Target: a mean nearest-neighbour distance of 1.904 Å for VPb2Se2ClO8 (P2_1), within 0.001 Å, set by pressure. Runs use PBEsol in VASP. Runs can be performed at 0, 2, 4 and 6 GPa and at no other setting.

Starting at 4 GPa gives 1.900 Å. The value so far is too low. Since pressure usually brings the atoms closer together, the next setting is 2 GPa, which gives 1.904 Å. The result is within the tolerance, so the search stops here, after two runs.